Target: a transverse strain of 0.34 % for Mg2SiO4 (Pnma), within 0.03 %. The setting varied is strain along [100] under uniaxial stress, and each run is carried out with PBEsol in VASP. Only the settings -1.6, -0.8, +0.8 and +1.6 % are available for runs in this workflow.

We start at +1.6 %, which gives -0.33 %. At this point the result is too low. It is known that a crystal that is stretched in one direction usually shrinks across it, so the search moves to +0.8 %, obtaining -0.17 %. A straight line through the last two runs reaches the target at about -1.75 %. The nearest available setting is -1.6 %, which gives 0.35 %. This meets the target of 0.34 % within the tolerance, which concludes the search.